**Screening sheets that contain tungsten for a chosen energy above the bulk**

Out of 11 sheets that contain tungsten, which has an energy above the bulk of 0.92 J/m², within 0.01 J/m²? I computed candidates one after another with PET-OMAD-S+D3(BJ) in UPET.

Earlier calculations give the mean nearest-neighbour distance of each candidate:

| candidate | form | mean nearest-neighbour distance (Å) |
|---|---|---|
| WTeS | single layer | 2.507 |
| W2MoS6 | 2 layers | 2.386 |
| WMoTeSe3 | 2 layers | 2.540 |
| WMoO4 | single layer | 2.016 |
| WSeS | 5 layers | 2.431 |
| W2MoTeS5 | 2 layers | 2.418 |
| W2Se3S | 2 layers | 2.451 |
| WPBr | 2 layers | 2.476 |
| W2TeS3 | single layer | 2.443 |
| W3SeS5 | single layer | 2.405 |
| WSe2 | 3 layers | 2.512 |

Going by past results for sheets that contain tungsten, those with a larger mean nearest-neighbour distance mostly show a higher energy above the bulk, and the candidate is chosen accordingly.

1. WMoO4 goes first and gives an energy above the bulk of 0.55 J/m².
2. As the value fell short of the target, W2TeS3, whose mean nearest-neighbour distance is larger at 2.443 Å, was calculated next and gave 0.92 J/m².

So the answer is W2TeS3, with 0.92 J/m² for a target of 0.92 J/m², found in two runs.